# Finding the share of Rh replaced by Co that gives Rh (fcc) a chosen density of states near the Fermi level

The question here is at which share of Rh replaced by Co the density of states near the Fermi level of Rh (fcc) reaches 1.43 states/eV per atom, to within 0.01 states/eV per atom. We answer it with PBE calculations in VASP 6.6.1. Any answer must be taken from the settings that can actually be run, which are 0, 25, 75 and 100 %.

The first run, at 0 %, gives 1.46 states/eV per atom. The first run used the setting at one end of the range, and its value came out too high. That leaves only the settings on one side, so 25 % is tried next. It gives 1.44 states/eV per atom. The result lies within the tolerance, which ends the search after two runs.